This section looks for the biaxial strain in the (001) plane that brings the minimum direct gap of LiInTe2 (I-42d) to 1.371 eV within 0.005 eV. Each run is a PBEsol calculation in SIESTA 5.4.2. The settings we are able to run are 0, +1.5, +3 and +4.5 %, and no others.

The first run, at 0 %, gives 1.443 eV. The first run, at the outermost setting, gave a value that is too high. With that, the search can only move in one direction. Next comes +1.5 %, with a result of 1.407 eV. Drawing a straight line through the last two results, the target lies near +3.0 %. The nearest available setting, +3 %, gives 1.373 eV. With 1.373 eV at +3 %, we are within tolerance, so the search ends here after three runs.